At which pressure the density of HfAlPd2 (Heusler) comes to 11.32 g/cm³, within 0.08 g/cm³, is settled here by calculations with r2SCAN in GPAW. Within this work, runs are possible at 0, 4, 8 and 16 GPa and at no other settings.

First, 8 GPa is tried, giving 11.10 g/cm³. It is known that pressure raises the density. With the present value too low, the next run therefore uses 16 GPa, which yields 11.50 g/cm³. Between the neighbouring settings 8 GPa and 16 GPa, the results bracket the target of 11.32 g/cm³ without either falling inside the tolerance. The search therefore finds no suitable setting. Closest is 16 GPa, which gives 11.50 g/cm³, and a straight line between the two results meets the target at about 12.4 GPa.